Goal: which of 8 crystals of space group P6/mmm has a c/a ratio of 0.800, within 0.020? C/a ratio calculated one candidate at a time, with PBE in the unnamed plane-wave code.

Each candidate's mean atomic mass is already available. Here it is.

```
candidate  mean atomic mass (u)
TlPt                      199.7
HfB2                       66.7
WO3                        58.0
TiB2                       23.2
MgB2                       15.3
ZrB2                       37.6
AlB2                       16.2
CoSn                       88.8
```

Among crystals of space group P6/mmm, earlier results link a higher mean atomic mass to a smaller c/a ratio in most cases. The choice follows this.

Started with ZrB2. Got 1.117.

The value is too high. With a higher mean atomic mass of 88.8 u, CoSn is next and gives 0.800.

This is the one. We stop here.